Selection of crystals of space group Pm with a given minimum direct gap

This section looks for a minimum direct gap of 4.06 eV, to within 0.10 eV, among 15 crystals of space group Pm. The minimum direct gap of each candidate is computed separately with PBE in VASP 6.6.1. The table below lists the mean nearest-neighbour distance of each candidate from earlier calculations.

| candidate | mean nearest-neighbour distance (Å) |
|---|---|
| Ta3SbS10 | 2.3532 |
| Al2GaBN4 | 1.7475 |
| NaLaAl2As2 | 2.7075 |
| Ga2InBN4 | 1.8015 |
| Al3InN4 | 1.9260 |
| BeCd2HgSe4 | 2.4691 |
| ZrSi3O8 | 1.6994 |
| Zn3GeTeSe2S | 2.4854 |
| Y4Sc2InBN8 | 2.0564 |
| LuYAl2O6 | 1.9376 |
| YAlIn2N4 | 2.0585 |
| HfSi3GeSnN8 | 1.8090 |
| MgZnCd2Se4 | 2.5672 |
| Y3Sc4GaN8 | 2.2313 |
| Cs2SnPbBr3Cl3 | 3.0217 |

For crystals of space group Pm, earlier results indicate that the minimum direct gap is mostly smaller where the mean nearest-neighbour distance is larger. The choice of candidates follows this.

The search begins with BeCd2HgSe4. Its minimum direct gap is 0.46 eV. This lies below the target. With its smaller mean nearest-neighbour distance of 1.7475 Å, Al2GaBN4 is calculated next and gives 3.55 eV. This is too low, so a crystal with a smaller mean nearest-neighbour distance is next: ZrSi3O8, with a mean nearest-neighbour distance of 1.6994 Å. It gives 4.01 eV. This crystal meets the target of 4.06 eV within the tolerance, and the search stops.